## Biaxial strain in the (001) plane required for a given volume per atom of B6AsP2N3 (Cm)

Calculations with PBEsol in VASP determine which biaxial strain in the (001) plane brings the volume per atom of B6AsP2N3 (Cm) to 9.318 Å³, within 0.020 Å³. Runs are possible only at the following settings: 0, +1, +2 and +3 %.

Run 1 is made at 0 %. Result: 8.833 Å³. So far the result is too low. It is known that stretching a crystal usually gives it more volume. The next setting is therefore +1 %, and it yields 9.001 Å³.

Fitting a straight line to the last two results puts the target near +2.9 %. The run is made at +3 %, the nearest available setting, and gives 9.328 Å³. With this result inside the tolerance of the target, the search is complete.